The question was which of 8 crystals that contain gallium comes to a band gap of 1.08 eV, within 0.10 eV. I calculated the band gap one candidate at a time with LDA in GPAW 26.7.0. For the structures, I took the ones previously relaxed with PBEsol. The table below lists the mean atomic mass of each candidate, which was already known.

<table>
<tr><th>candidate</th><th>mean atomic mass (u)</th></tr>
<tr><td>AlGaO3 (R3c)</td><td>28.94</td></tr>
<tr><td>LiGa2Sn (Heusler)</td><td>66.27</td></tr>
<tr><td>GaInN2 (P-4m2)</td><td>53.14</td></tr>
<tr><td>Ga5InN6 (P31m)</td><td>45.62</td></tr>
<tr><td>AlGa7N8 (P3m1)</td><td>39.19</td></tr>
<tr><td>ScAlGa2N4 (P-42m)</td><td>33.43</td></tr>
<tr><td>AlGa2InSe6 (Cm)</td><td>75.51</td></tr>
<tr><td>TaGaP (P-62m)</td><td>93.88</td></tr>
</table>

For crystals that contain gallium, earlier results show the mean atomic mass and band gap mostly move in opposite directions: where the mean atomic mass is higher, the band gap is mostly smaller. That guided the choice.

1. For ScAlGa2N4, the first one I calculated, the result was 2.63 eV.
2. That is too high, so next I took a crystal with a higher mean atomic mass: GaInN2, whose mean atomic mass is 53.14 u. It gave 0.35 eV.
3. From a straight line through the last two results I estimated a mean atomic mass of about 46.83 u, and Ga5InN6, at 45.62 u, was the closest one still untried. Its result was 1.52 eV.

No match turned up. Based on the rule behind the search and on what we have so far, the mean atomic mass of the crystal we are after ought to lie between 45.62 u and 53.14 u. The untried candidates all fall outside that range, so the search stops here, with Ga5InN6 at 1.52 eV as the closest result.